We look for the strain along [001] under uniaxial stress that brings the minimum direct gap of Ba2TiSnO6 (Fm-3m) to 2.954 eV within 0.010 eV, using PBEsol in VASP. Only -2, -1, 0, +1 and +2 % are available as settings for the runs.

We begin with +2 %. The result is 2.828 eV. The first run uses the extreme setting and gives a value that is too low. Only settings on one side remain, so the search moves to +1 %, which gives 2.893 eV.

The last two runs, joined by a straight line, reach the target near +0.1 %. The run at 0 %, the nearest setting, returns 2.959 eV. This matches the target 2.954 eV within the tolerance, so no further run is needed. The search uses three runs.